My aim in this section is to find the biaxial strain in the (001) plane at which TiTa2Co8Ir (Cm) attains a mean nearest-neighbour distance of 2.5132 Å, to within 0.0020 Å. The calculations were done with PET-OMat-S, using UPET. Calculations are available only at the following settings: -2, -1, 0, +1 and +2 %.

The first run, at 0 %, gives 2.5448 Å. It is known that stretching a crystal usually moves its atoms apart. With the current value too high, this points me towards -1 %, where the result is 2.5330 Å.

A straight line through the last two runs reaches the target at about -2.7 %. The nearest available setting is -2 %, and there I obtain 2.5128 Å. The result falls within the tolerance, and three runs were enough to reach it.